Finding a crystal with a given minimum direct gap among crystals of space group Ima2

The task is to find which of 10 crystals of space group Ima2 has a minimum direct gap of 0.93 eV, within 0.10 eV. For this, the minimum direct gap of one candidate after another is calculated with PBEsol, using VASP.

The mean nearest-neighbour distance of each candidate is known from earlier calculations and is listed in the following table.

| candidate | mean nearest-neighbour distance (Å) |
|---|---|
| CS2 | 1.833 |
| Ca2In2O5 | 2.124 |
| MgZn2HgO4 | 1.987 |
| ZrZnN2 | 1.963 |
| Ba2In2O5 | 2.210 |
| In2Pb2O5 | 2.166 |
| CsHClF | 1.750 |
| ZrSnN2 | 2.092 |
| TiSiO4 | 1.681 |
| GaBSeO2 | 1.715 |

The choice of candidates can be guided by earlier results for crystals of space group Ima2. In those, the minimum direct gap was mostly smaller when the mean nearest-neighbour distance was larger.

A value of 1.43 eV is obtained for ZrSnN2, the first candidate.

The result lies above the target. For this reason In2Pb2O5 is taken next, as its mean nearest-neighbour distance is larger (2.166 Å). A value of 1.14 eV is obtained.

A larger mean nearest-neighbour distance should bring the value down, so Ba2In2O5 is chosen, with 2.210 Å. Its result is 0.96 eV.

The target, 0.93 eV, is met within the tolerance, so the search ends with this crystal after three runs.